# Finding a crystal with a set defect formation energy among point defects in crystals that contain silver

Out of 10 point defects in crystals that contain silver, we want the one with a defect formation energy of 4.287 eV within 0.200 eV. The defect formation energy comes from r2SCAN+D3(BJ)-ATM calculations in the unnamed plane-wave code, done candidate by candidate.

Earlier calculations give the outward shift of the neighbours for each candidate, as listed below.

| candidate | crystal structure | defect | mean outward shift of neighbours (Å) |
|---|---|---|---|
| In5AgSe4S4 | P-42m | In vacancy (next to 4 S), cell of 27 atoms | 0.030 |
| In2CuAgS4 | P-4m2 | In vacancy, cell of 31 atoms | -0.203 |
| ScZrAgSe4 | Imma | Sc vacancy, cell of 27 atoms | 0.019 |
| InAgGeSe4 | I-4 | In vacancy, cell of 34 atoms | -0.656 |
| SrAgBiSe3 | P2_1/m | Se vacancy (next to 1 Ag, 2 Bi and 3 Sr), cell of 23 atoms | -0.108 |
| InAg6Sn | Pmm2 | Ag vacancy (site 4 of 4), cell of 31 atoms | -0.035 |
| AlAg | R-3m | Ag vacancy, cell of 31 atoms | -0.037 |
| CuAgBr2 | P-4m2 | Ag vacancy, cell of 31 atoms | -0.182 |
| AgCNO | Cmcm | N vacancy, cell of 31 atoms | -0.618 |
| Ga2Ag2Te3S | C2 | S-on-Te antisite (site 1 of 2), cell of 32 atoms | -0.234 |

Among point defects in crystals that contain silver, a larger outward shift of the neighbours mostly goes with a higher defect formation energy, according to earlier results. This tells us where to look first. First up is the Ag vacancy in InAg6Sn, with a result of 0.703 eV. Since we fell short, we look for a larger outward shift of the neighbours. The In vacancy in In5AgSe4S4, at 0.030 Å, gives 4.301 eV. That meets the target of 4.287 eV within the tolerance, and the search stops here.